This section finds the biaxial strain in the (001) plane giving KSbS2 (C2/c) a band gap of 1.251 eV, within 0.008 eV, using PBEsol calculations in VASP 6.6.1. The permitted settings are -2, -1, 0, +1 and +2 %. No other values can be requested.

A first calculation at −1 % gives 1.292 eV.
This is too high. A single run does not show which direction lowers the value, so a second run is made at +1 %. It gives 1.373 eV.
A linear estimate based on the last two runs gives −2.0 %. The closest available setting is −2 %. It yields 1.247 eV.
The result matches 1.251 eV within the tolerance. The search ends after three runs.